**Finding the biaxial strain in the (001) plane that gives Ag2As2Te3S3 (Cm) a chosen density**

In this example we want to find the biaxial strain in the (001) plane at which the density of Ag2As2Te3S3 (Cm) comes to 4.524 g/cm³, within 0.004 g/cm³. We answer this with calculations using PBE in VASP 6.6.1. Only -0.5, 0, +0.5 and +1 % are available as settings for the runs, and any answer must be chosen from among them.

A first run at −0.5 % gives us 4.556 g/cm³.

With a value that is too high, we can use what physics tells us to pick the next setting. In this case stretching a crystal usually lowers its density, which points toward +0.5 %, and that setting gives 4.499 g/cm³.

If we draw a straight line through the two most recent results, it meets the target near +0.06 %. We therefore run at 0 %, the closest available setting, and get 4.527 g/cm³.

That result is close enough to the target, 4.524 g/cm³, and the search ends after three runs.

The table below lists every run described above, in the order in which we carried them out.

| strain (%) | density (g/cm³) |
|---|---|
| −0.5 | 4.556 |
| 0.5 | 4.499 |
| 0 | 4.527 |